Problem: at which strain along [111] under uniaxial stress does the volume per atom of BaZrO3 (cubic perovskite) reach 15.286 Å³, within 0.010 Å³? Calculations with MACE-MPA-0 in MACE 0.3.16 answer this. The set of settings for which results can be obtained is limited to -2, -1, 0, +1 and +2 %.

Starting at 0 % gives 15.423 Å³.

The current result is too high. It is known that stretching a crystal usually gives it more volume. The search therefore moves to -2 %, which yields 15.288 Å³.

The deviation from the target 15.286 Å³ is within the tolerance. The search ends here.